Crystals of three elements screened for elastic constant C13

The task is to find, among 11 crystals of three elements, one with an elastic constant C13 of 30.65 GPa, within 5.00 GPa. Candidates are calculated one by one with MACE-MPA-0 in MACE 0.3.16.

The table lists the volume per atom of each candidate from earlier calculations.

```
candidate  structure  volume per atom (Å³)
Ga2CdO4          I-4                 15.07
Y2Al5In       I4/mmm                 20.35
Fe8Co7Ni      P4/mmm                 11.68
Hf5B4C          R-3m                 13.97
Pt4SiGe3        I4mm                 15.76
Co2NiRu       P4/mmm                 11.77
InAgSe2         P3m1                 29.29
Cr2AlGe     P6_3/mmc                 13.75
NbAl2Ru3      P4/mmm                 14.54
CdCuO2           R3m                 14.24
Hf2Al3Ir        R-3m                 16.94
```

The choice is guided by earlier results. For crystals of three elements, a larger volume per atom mostly means a lower elastic constant C13.

For the first candidate, Pt4SiGe3, the elastic constant C13 is 110.16 GPa. The result is above the target, so we pick a crystal with a larger volume per atom. This is Y2Al5In, with 20.35 Å³. It yields 40.35 GPa. Above target. We move to a larger volume per atom and calculate InAgSe2, at 29.29 Å³. This gives 29.04 GPa. This crystal is the one we were looking for. The search ends after three runs.